## Selecting a crystal with a target shear modulus from crystals of space group Cmmm

Among 11 crystals of space group Cmmm, the aim was to find one with a shear modulus of 66 GPa within 2 GPa. The shear modulus was calculated for one candidate at a time with SevenNet-0 in SevenNet. Previously calculated values of the formation energy for the candidates are summarised below.

```
candidate,formation energy (eV/atom)
Fe7CoPt8,-0.18
Fe3Ni2Pt,-0.08
GeTeO4,-1.16
RhIrO4,-0.80
PtRhO4,-0.62
ThVB4,-0.71
Ti6CN5,-1.66
Ba3Zr2SnO9,-2.94
MnFe2Ni2Pt3,-0.12
SiGe2SnO8,-1.85
LuTaO4,-3.26
```

Among crystals of space group Cmmm, earlier results showed that the shear modulus was mostly lower where the formation energy was higher, and candidates were chosen accordingly.

1. Starting with Ti6CN5, we obtained 154 GPa.
2. The value was above the target. A crystal with a higher formation energy, Fe3Ni2Pt at -0.08 eV/atom, was calculated next and yielded 53 GPa.
3. Fitting a straight line to the last two points gave a formation energy of roughly -0.28 eV/atom for the target. The candidate nearest to this, Fe7CoPt8 (-0.18 eV/atom), gave 59 GPa.
4. As the last result was too low, the search moved to a lower formation energy and took PtRhO4 (-0.62 eV/atom), giving 66 GPa.

This crystal was therefore the one sought, and the search ended.